Screening crystals of space group R-3m that contain phosphorus by mean nearest-neighbour distance

Which of 12 crystals of space group R-3m that contain phosphorus has a mean nearest-neighbour distance of 2.861 Å, within 0.020 Å? We calculate the mean nearest-neighbour distance with PBE in the unnamed code, one candidate at a time.

The mean atomic mass is known for all candidates. The table collects it.

| candidate | mean atomic mass (u) |
|---|---|
| LaTaP2Cl2 | 75 |
| LaTaP2Br2 | 90 |
| Cs4PBr | 107 |
| La2PN | 81 |
| LaY4P5 | 65 |
| AlP | 29 |
| LaTaP2I2 | 106 |
| LaTaP2F2 | 70 |
| GdTaP2Cl2 | 79 |
| Ta2Nb3P5 | 80 |
| MgGa2P2 | 45 |
| InP | 73 |

Earlier results on crystals of space group R-3m that contain phosphorus point to a trend: where the mean atomic mass is higher, the mean nearest-neighbour distance is mostly larger. This trend guides the choice.

For AlP, our first candidate, the mean nearest-neighbour distance is 2.321 Å.

We need a higher value, so we choose LaY4P5, with a higher mean atomic mass of 65 u. Its result is 2.862 Å.

The result lies within the tolerance of the target, which makes this the crystal we seek.